## Determination of the biaxial strain in the (001) plane at which GeSnTeSe (Pmm2) attains a target maximum zone-centre phonon frequency without LO shift

The biaxial strain in the (001) plane at which the maximum zone-centre phonon frequency without LO shift of GeSnTeSe (Pmm2) reaches 158.6 cm⁻¹, within 0.4 cm⁻¹, was sought by calculations at the LDA level with CP2K 2026.2. Only the settings -0.75, 0, +0.75 and +1.5 % can be used for the runs.

The search was started at 0 %. The result was 164.2 cm⁻¹.

The first value lies above the target. To establish which way to proceed, a second run was carried out at +1.5 %. The result was 158.6 cm⁻¹.

The tolerance is met, and the search is concluded with two runs in total.